At which biaxial strain in the (001) plane does the minimum direct gap of CrMoO6 (Amm2) reach 2.11 eV, within 0.01 eV? This is answered here by calculations with r2SCAN in VASP 6.6.1. Before these calculations, all structures were relaxed with PBEsol. For reference, the available settings are 0, +1.2, +2.4 and +3.6 %, and no others.

Starting at 0 %, the calculation gives 2.22 eV. A value above the target at the outermost setting leaves settings on one side only. The next, +1.2 %, yields 2.20 eV. That was a step in the right direction, though too short. At +3.6 %, further along, the result is 2.11 eV. This falls within the tolerance, so the search is complete.

Below, the runs described in this text are set out in the order they were done.

| strain (%) | minimum direct gap (eV) |
|---|---|
| 0 | 2.22 |
| 1.2 | 2.20 |
| 3.6 | 2.11 |